This section looks for the biaxial strain in the (0001) plane at which Cd3SeS2 (P3m1) has a maximum zone-centre phonon frequency without LO shift of 284.96 cm⁻¹. A deviation of 0.60 cm⁻¹ is allowed. The calculations use PBE in VASP. We were limited to runs at -3, -2, -1 and 0 %.

I started at 0 %. This gives 277.72 cm⁻¹. The first result, taken at the outermost setting, was under the target. The search can only move one way from there, so -1 % followed, giving 281.01 cm⁻¹. The last two runs define a straight line. This line reaches the target at roughly -2.2 %. The run at the nearest setting, -2 %, gives 284.78 cm⁻¹. The result matches 284.96 cm⁻¹ within the tolerance. So the search stops after three runs.